This section searches 10 crystals that contain hafnium for a formation energy of -2.43 eV/atom, with a tolerance of 0.08 eV/atom. We compute the formation energy of one candidate after another with r2SCAN in GPAW 26.7.0.

The table below lists the mean nearest-neighbour distance for every candidate, taken from earlier calculations.

```
candidate   structure  mean nearest-neighbour distance (Å)
HfTiNb2Si8         Cm                                 2.51
Hf2GeSnO8          P2                                 1.95
HfRe2        P6_3/mmc                                 2.73
HfMoCN            R3m                                 2.19
Hf5CN4           I4/m                                 2.26
ZrHfN2          P-6m2                                 2.27
HfSiGe2O8        Immm                                 1.85
Hf3As4           C2/m                                 2.66
ZrHf2NbSi4       Pmm2                                 2.66
HfGeSnC          P3m1                                 2.26
```

Earlier results for crystals that contain hafnium show that those with a larger mean nearest-neighbour distance mostly have a higher formation energy. This guides the choice of candidates.

We take ZrHfN2 first and obtain a formation energy of -1.89 eV/atom. We are above the target and move to HfMoCN, whose mean nearest-neighbour distance of 2.19 Å is smaller. This gives -0.86 eV/atom. Against the rule of thumb, the result for HfMoCN moves away from the target. The mean nearest-neighbour distance is thus only part of the picture, and we go on. Since the result exceeds the target, the next candidate has a smaller mean nearest-neighbour distance. We take HfSiGe2O8 (1.85 Å) and find -2.44 eV/atom. This is the crystal the search looks for, and the search ends after three runs.